# A target band gap among crystals of space group Cm that contain sulfur

The aim is to find, among 10 crystals of space group Cm that contain sulfur, a crystal whose band gap is 1.06 eV within 0.09 eV. Each candidate is calculated in turn with HSE06@PBE in GPAW 26.7.0. Geometries come from a prior relaxation with r2SCAN. The mean atomic mass of each candidate is already known:

| candidate | mean atomic mass (u) |
|---|---|
| Mg3CdSe2S2 | 50.92 |
| Mg5CdSe4S2 | 51.16 |
| Zn3Cd5Te2Se2S4 | 81.22 |
| Zn2Cd3Se2S3 | 72.21 |
| Li2AsPS6 | 31.21 |
| Mg3HgSe2S2 | 61.95 |
| Zn4Cd2Te3S3 | 80.44 |
| Cd2HgSeS2 | 94.75 |
| Mg3ZnSe2S2 | 45.04 |
| AlInS3 | 47.60 |

Earlier results for crystals of space group Cm that contain sulfur link mean atomic mass and band gap: where the mean atomic mass is higher, the band gap is mostly smaller. This rule guides the search.

Mg3CdSe2S2 comes first. Its band gap is 3.16 eV.

That lies above the target. Choosing a higher mean atomic mass leads to Cd2HgSeS2, at 94.75 u, which gives 1.15 eV.

It is therefore the crystal that was sought, and no further candidates need checking.